We search 11 crystals that contain titanium for one with a mean nearest-neighbour distance of 2.4591 Å, within 0.0400 Å, computing candidates one by one with LDA in VASP.

Below, every candidate appears with its known mean atomic mass.

```
candidate,mean atomic mass (u)
TiNbMn4 (P6_3mc),60
Hf4TiSi2SnO16 (P-4m2),50
TiAl2Ag (P3m1),52
Ti2NiPtGe2 (P-4m2),82
TiTaAl2 (P4/mmm),71
Ti3Cu4 (I4/mmm),57
TiH2 (fluorite),17
Sr2TiSnO6 (Amm2),44
TiO2 (C2),27
TiVN2 (Pmm2),32
Zr2TiSnPb4O12 (I4mm),68
```

The choice is guided by earlier results for crystals that contain titanium: where the mean atomic mass is higher, the mean nearest-neighbour distance is mostly larger as well.

Starting from Sr2TiSnO6, the calculated mean nearest-neighbour distance is 2.0792 Å. Since the result falls short, the next pick has a higher mean atomic mass: TiNbMn4 at 60 u, yielding 2.4393 Å. With this result, the crystal that was looked for is found after two runs.